At which strain along [110] under uniaxial stress does the minimum optical phonon frequency of Si (I4_1/amd) come to 122.2 cm⁻¹, give or take 0.9 cm⁻¹? We answer this with PBEsol runs in GPAW. The available settings are limited to 0, +1.5, +3 and +4.5 %, and the answer must be sought among these.

The first run, at 0 %, gives 128.1 cm⁻¹. Since the first run already used an extreme setting and its value was too high, the search can only move one way. +3 % is next and gives 115.9 cm⁻¹.

Going by a linear estimate, about +1.5 %. The nearest setting is +1.5 %, giving 122.0 cm⁻¹. This falls within the tolerance of the target, and the search ends after three runs.